**Control of the pressure to set the volume per atom of La2ScAlO6 (P4/mmm)**

The target is a volume per atom of 11.78 Å³ ± 0.02 Å³ for La2ScAlO6 (P4/mmm). The pressure is varied and each setting is evaluated with PBEsol in VASP 6.6.1. Calculations are available only at the following settings: 0, 1.5, 3 and 6 GPa.

At 3 GPa, the initial calculation yields 11.74 Å³.

It is known that pressure lowers the volume per atom. As the value so far is too low, the search moves to 1.5 GPa, which gives 11.83 Å³.

Neither 1.5 GPa nor 3 GPa, two neighbouring settings whose results enclose the target of 11.78 Å³, comes within the tolerance. 3 GPa is closest, with 11.74 Å³. By linear interpolation, the target would be reached at about 2.3 GPa.